# Determination of the biaxial strain in the (0001) plane at which Zn3Be2Se2S3 (R3m) attains a target mean nearest-neighbour distance

It was to be determined at which biaxial strain in the (0001) plane the mean nearest-neighbour distance of Zn3Be2Se2S3 (R3m) comes to 2.253 Å within 0.001 Å. Calculations were performed with UPET at the PET-OMAD-S level. No runs can be carried out except at -2.25, -1.5, -0.75 and 0 %.

The first run, at -2.25 %, gave 2.240 Å. So far the result is too low. It is known that stretching a crystal usually moves its atoms apart. Accordingly, -0.75 % is chosen as the next setting, and 2.253 Å is obtained. The target of 2.253 Å is thus met within the tolerance, and the search is ended after two runs.